# Tuning the volume per atom of TaNb3C4 (Cmmm): a search over biaxial strain in the (001) plane

This entry records a search for the biaxial strain in the (001) plane that brings the volume per atom of TaNb3C4 (Cmmm) to 10.927 Å³, with a tolerance of 0.030 Å³. Each run uses PBE in VASP 6.6.1. Results can only be obtained for -2, -1, 0, +1 and +2 %.

The first run, at 0 %, gives 11.255 Å³.

At this stage the result is too high. It is known that stretching a crystal usually gives it more volume, so the search moved to -2 %, which gave 10.941 Å³. As this is within the tolerance around the target, the search ends.